We look for the biaxial strain in the (001) plane that brings the in-plane stress of TiNbN2 (P4/mmm) to -12.032 GPa (tolerance 1.000 GPa), calculating with r2SCAN in VASP 6.6.1. Only the settings -1.6, -0.8, +0.8 and +1.6 % are available for runs.

At +0.8 %, the calculation gives 5.379 GPa. The value so far is too high. Since more stretching needs more tensile stress, the next setting is -0.8 %, which gives -5.633 GPa. A linear estimate from the last two points puts the target near -1.73 %. We run at -1.6 %, the closest setting, and get -12.016 GPa. That is close enough to the target of -12.032 GPa, and no further runs are needed.